The task: find the pressure at which LiAlO2 (R-3m) has a volume per atom of 7.94 Å³, within 0.03 Å³. We calculate with PBE+D3 in SIESTA 5.4.2. Runs are available at 0, 3, 6 and 12 GPa and at no other setting, so the answer must be one of these.

We begin at 0 GPa, which gives 8.11 Å³.

The last value is too high, and pressure lowers the volume per atom. So we step to 3 GPa, where the calculation returns 7.93 Å³.

This result meets the target within the tolerance, and the search ends.